For Ba2ZrTiO6 (P4/mmm), the goal is a density of 6.058 g/cm³ within 0.020 g/cm³, and PBE calculations in VASP are used to find the biaxial strain in the (001) plane that achieves it. Because the runs could be performed only at -2, -1, 0, +1 and +2 %, the search for the wanted value is restricted to these settings.

Starting at +2 %, the calculation returns 5.823 g/cm³. The value so far was too low. Because stretching a crystal usually lowers its density, the next run used 0 %, which gave 5.986 g/cm³.

From the last two runs, a linear estimate puts the target at roughly -0.9 %. At -1 %, the closest setting available, the result is 6.068 g/cm³. That is close enough to the target of 6.058 g/cm³, and the search is complete after three runs.